The task was to determine at which biaxial strain in the (001) plane W3Mo5N8 (Cm) has a density of 11.88 g/cm³ to within 0.03 g/cm³. I answered it with PET-MAD-S 1.6 runs in UPET. The available settings are limited to -2, -1, 0, +1 and +2 %, and I have no runs at any other value.

I began with a run at 0 %, which gave 11.74 g/cm³. So far the result is too low. It is known that stretching a crystal usually lowers its density. On that basis I continued with -1 %, which gave 11.89 g/cm³. The result lies within the tolerance of the target, so no further runs are needed.